**In-plane stress of Y2Re4SiGeC2 (Amm2) as a function of biaxial strain in the (001) plane**

The biaxial strain in the (001) plane at which Y2Re4SiGeC2 (Amm2) has an in-plane stress of 1.51 GPa (tolerance 0.10 GPa) is determined from a series of CHGNet 0.3.0 calculations with the chgnet package. Calculations are available only at -1.6, -0.8, +0.8 and +1.6 %.

Starting at -1.6 %, the value obtained is -1.22 GPa. It is known that more stretching needs more tensile stress. As the value so far is too low, the search continued with -0.8 %. The result was -0.52 GPa.

By a linear estimate from the two latest runs, the target lies at about +1.52 %. The run is made at +1.6 %, the nearest possible setting, and gives 1.54 GPa. This is within the tolerance of the target, and the search ends.